## Locating the share of Ga replaced by Al that yields a desired volume per atom for Ga2PN (P4/mmm)

Using UPET with PET-OMAD-S, we search for the share of Ga replaced by Al that brings the volume per atom of Ga2PN (P4/mmm) to 12.647 Å³ within 0.040 Å³. No setting other than 0, 25, 50, 75 and 100 % can be sampled.

At 50 %, the initial calculation yields 12.904 Å³. Too high, but a single point leaves the direction open, so a second run follows at 25 %. It yields 13.021 Å³. The last step went the wrong way, so 75 %, on the other side, is next. It gives 12.667 Å³. This lies within the tolerance, and the search ends after three runs.